**Finding the share of Ni replaced by Pd that gives In2Ni4CuAg (Pm) the density I want**

The question is at which share of Ni replaced by Pd the density of In2Ni4CuAg (Pm) reaches 10.06 g/cm³, within 0.05 g/cm³, and r2SCAN calculations in the unnamed plane-wave code are used to find it. Only 0, 37.5, 62.5, 75 and 100 % are available as settings for the runs.

The first run, at 0 %, gives 9.65 g/cm³. The first run used the setting at the very end of the range, and its result was too low, so the search continued with the settings on the only side left, beginning with 37.5 %. It gave 10.07 g/cm³. This is close enough to 10.06 g/cm³: 37.5 % gives 10.07 g/cm³, found in two runs.